For TiPtSi (Pnma), the thickness of a film with (010) faces is sought that yields a work function of 4.605 eV, with a tolerance of 0.010 eV. Answers are obtained from PW91 calculations carried out with GPAW. Prior to these calculations, all structures had been relaxed using PBEsol. Calculations could be carried out only at 3.8, 5.7, 7.6 and 9.4 Å.

An initial calculation at 7.6 Å yields 4.667 eV. The first value is above the target, and a single point cannot show the trend. A run at 9.4 Å therefore follows, giving 4.681 eV.

Reversing direction after the unfavourable step, we perform a run at 5.7 Å, which gives 4.610 eV. The target is thus met at 5.7 Å, where the value is 4.610 eV. In total, three runs were needed.